# The biaxial strain in the (0001) plane at which TiSe2 (CdI2 type) reaches a given Fermi velocity

This part of the data set asks at which biaxial strain in the (0001) plane the Fermi velocity of TiSe2 (CdI2 type) reaches 2.789 ×10⁵ m/s, within 0.050 ×10⁵ m/s. The answer comes from calculations with r2SCAN in GPAW. The geometries were not relaxed with the method used for the values here, but with r2SCAN+D3(BJ). Within this data set, results can only be looked up at -2, -1, 0, +1 and +2 %.

The first setting tried is −1 %, and the result is 3.595 ×10⁵ m/s. The value is above the target, and a single run does not show the direction to take. A second run at +1 % gives 2.913 ×10⁵ m/s. The result came closer to the target but did not reach it, so the search continues to +2 %. There the result is 2.648 ×10⁵ m/s. The search stops here without a setting that fits. The neighbouring settings +1 % and +2 % give results on both sides of 2.789 ×10⁵ m/s, but both are outside the tolerance. The closer of the two is +1 %, with 2.913 ×10⁵ m/s. A straight line between them suggests about +1.5 % as the point where the target would be met.